This search looks for the strain along [001] under uniaxial stress at which the volume per atom of SrNbO3 (cubic perovskite) comes to 13.12 Å³, within 0.01 Å³. Each run uses PBEsol in VASP. Only the values -1, 0, +1 and +2 % can be sampled in the calculations.

The starting point is 0 %. It gives 12.98 Å³.

The value so far is too low. We know that stretching a crystal usually gives it more volume. The next run therefore used +1 %. It gave 13.05 Å³.

A straight line through the last two runs reaches the target at about +2.0 %. The nearest available setting is +2 %, which gives 13.12 Å³.

This result lies close enough to the target of 13.12 Å³. The search stops after three runs.

All runs described above are listed below in the order they were made.

```
strain (%)  volume per atom (Å³)
0                          12.98
1                          13.05
2                          13.12
```